**AlInAsP (Pmm2): finding the biaxial strain in the (001) plane that gives the wanted strain normal to the plane**

We look for the biaxial strain in the (001) plane at which the strain normal to the plane of AlInAsP (Pmm2) reaches 1.31 %, within 0.30 %, and answer this with PBE calculations in VASP. At present the workflow accepts just the settings -3, -1.5, +1.5 and +3 %.

We begin with a run at +1.5 %, which gives −1.56 %. The current value is too low, and a crystal that is stretched in a plane usually gets thinner across it. The next run therefore uses −3 % and returns 2.99 %. The last two runs define a straight line that meets the target at roughly −1.3 %. We take −1.5 %, the nearest available setting, and obtain 1.51 %. We meet the target of 1.31 % at −1.5 %, with 1.51 %. This takes three runs altogether.

All runs so far appear in the following table in the order in which they were made.

```json
[
  {"strain (%)": 1.5, "normal strain (%)": -1.56},
  {"strain (%)": -3, "normal strain (%)": 2.99},
  {"strain (%)": -1.5, "normal strain (%)": 1.51}
]
```